### Searching among crystals of space group P-4m2 for a target band gap

Which of 10 crystals of space group P-4m2 has a band gap of 3.24 eV, to within 0.10 eV? To answer this, the band gap is calculated with LAK in VASP for one candidate at a time. Prior to these calculations, all structures were relaxed with r2SCAN.

Known values of the mean atomic mass for all candidates are collected in the table below.

```
candidate    mean atomic mass (u)
ZnHgS2                       82.5
TaW7                        183.5
ScAl2Ga3N6                   32.7
ZrSiO4                       30.6
SiGeSn2                      84.5
AgGaS2                       60.4
Ti2CuSb3                     87.4
ZrTiO4                       33.8
Mg2Co3Cu3C2                  44.0
In3AgP2Se2                   84.0
```

Earlier results for crystals of space group P-4m2 show that those with a higher mean atomic mass mostly have a smaller band gap, and this guides the choice of candidates.

The search begins with TaW7, whose band gap is calculated to be 0.00 eV.

Being too low, this value points to a crystal with a lower mean atomic mass. ZnHgS2, with 82.5 u, is calculated next and gives 1.24 eV.

This result is too low, so a crystal with a lower mean atomic mass is taken next: ZrSiO4, with a mean atomic mass of 30.6 u. It gives 3.16 eV.

This crystal thus satisfies the criterion, and the search ends here.